For Fe4O5 (Cmcm) we ask which biaxial strain in the (100) plane gives a mean nearest-neighbour distance of 2.0236 Å within 0.0005 Å. The answer comes from a series of PBE calculations carried out in the unnamed plane-wave code. Keep in mind that runs are possible only at 0, +1.5, +3 and +4.5 %.

The starting run at +3 % comes out at 2.0204 Å. The result falls short of the target. To see which way to go, we make a second run at +1.5 %, giving 2.0237 Å. Since this lies within the tolerance, we stop here. Interpolated between the runs, exactly 2.0236 Å corresponds to about +1.55 %.